Strain along [1-100] under uniaxial stress and the mean nearest-neighbour distance of W4Te3Se5 (P3m1)

This part of the data set records a search for the strain along [1-100] under uniaxial stress that brings the mean nearest-neighbour distance of W4Te3Se5 (P3m1) to 2.5917 Å, to within 0.0005 Å, using calculations with PBE+D3(BJ) in VASP 6.6.1. Because runs are possible only at -1.5, -1, -0.5 and 0 %, any setting outside this list lies beyond what the data set can address.

Starting at 0 %, the value obtained is 2.6016 Å. The value so far was too high, and since stretching a crystal usually moves its atoms apart, the search moved to -0.5 %, which gave 2.5983 Å. A straight line through the last two runs reaches the target at about -1.50 %. The nearest available setting is -1.5 %, and the run there gives 2.5914 Å. With this the search was complete, since the result is within the tolerance.